This search looks for the strain along [1-100] under uniaxial stress that brings the isotopically pure lattice thermal conductivity at 300 K of SiC (P3m1) to 296.7 W/(m K). A deviation of up to 3.0 W/(m K) is accepted. All runs use PBEsol in GPAW 26.7.0. Only the settings -2, -1, 0, +1 and +2 % were available for the runs.

At -2 %, the calculation yields 356.1 W/(m K). Since the first setting lies at one end of the range, a result that is too high leaves only one side open. The search moves to 0 %. This run gives 332.1 W/(m K). A linear estimate from the last two points puts the target near +3.0 %. We run at +2 %, the closest setting available. The result is 295.6 W/(m K). This is close enough to the target value of 296.7 W/(m K). The search therefore ends.